### Selecting among films that contain tantalum by ionisation energy

Which of the 11 films that contain tantalum has an ionisation energy of 6.89 eV? A result within 0.10 eV is accepted, and the ionisation energy is obtained for each candidate separately from r2SCAN calculations in the unnamed plane-wave code.

The mean nearest-neighbour distance of each candidate is known from earlier calculations and is listed in the table below.

\begin{tabular}{lrrr}
\hline
candidate & crystal structure & film & mean nearest-neighbour distance (Å) \\
\hline
LaTaSiGeO8(100) & I-4m2 & 10.4 Å & 1.774 \\
Li2TaSbO6(11-20) & R-3 & 7.8 Å & 1.908 \\
Ta2AsP(11-20) & P-6m2 & 6.6 Å & 2.490 \\
TaC(110) & zinc blende & 6.8 Å & 2.025 \\
YTaO4(100) & P2\_1 & 10.2 Å & 1.999 \\
TaAlO4(010) & Pbcn & 5.6 Å & 1.796 \\
LiTaO3(11-20) & R3c & 10.3 Å & 1.889 \\
TaInO4(001) & P2/c & 7.8 Å & 1.931 \\
Ta2O5(010) & Pmmn & 13.1 Å & 1.907 \\
LaTaSi2O8(100) & I-4m2 & 6.9 Å & 1.724 \\
TaZn2N3(100) & Cmc2\_1 & 4.9 Å & 1.917 \\
\hline
\end{tabular}

Among films that contain tantalum, a larger mean nearest-neighbour distance has mostly been found to go with a lower ionisation energy. The choice of candidates is guided accordingly.

The first candidate chosen is TaAlO4(010). Its ionisation energy is calculated as 7.84 eV.

This is too high, so a crystal with a larger mean nearest-neighbour distance is taken next: TaInO4(001), whose mean nearest-neighbour distance is 1.931 Å. It gives 6.87 eV.

This crystal is therefore the one sought, and the search is ended.